For MoTeSe (single layer), which biaxial strain in its plane gives a minimum direct gap of 1.665 eV within 0.020 eV? Calculations with HSE06@PBE in GPAW decide. Before these calculations, the structures had been relaxed with PBEsol. Runs can be made only at 0, +1, +2 and +3 %.

First result, at 0 %, is 1.885 eV. Since the first run already sat at an end of the range and came out too high, every remaining candidate lies on one side of it. Next: +2 %. Result: 1.652 eV. This is close enough to the target, and the search ends here after two runs. For exactly 1.665 eV, interpolation between runs points to about +1.89 %.